At what biaxial strain in the (001) plane does the density of MgTi11Si8 (P4/m) reach 4.22 g/cm³, within 0.01 g/cm³? Calculations with PBE in VASP 6.6.1 are used to answer this. Calculations are available at the following settings only: -1.6, -0.8, 0, +0.8 and +1.6 %.

The initial run is made at 0 % and gives 4.18 g/cm³. The last value was too low, and stretching a crystal usually lowers its density. Accordingly, −1.6 % is tried next and yields 4.24 g/cm³.

Linear estimation from the last two runs suggests −1.07 %. Taking the nearest available setting, −0.8 %, one obtains 4.21 g/cm³. The result meets the target within the tolerance, and the search stops here, after three runs.